The question addressed was at what biaxial strain in the (001) plane the band gap of ZnTe (zinc blende) would be 0.75 eV, with a tolerance of 0.02 eV. It was answered by a series of PBE calculations in VASP. The calculations were restricted to 0, +1.2, +2.4 and +3.6 %, and no other settings were available.

Starting at 0 %, the calculation gave a value of 1.07 eV.

Because the opening run sat at an extreme of the range and its result exceeded the target, the search continued from the one side left open. Setting +1.2 % was tried next and yielded 0.96 eV.

A linear estimate from the last two runs placed the target near +3.5 %. The run was made at the closest available setting, +3.6 %, and gave 0.76 eV.

As this was within the tolerance, the search stopped at that point.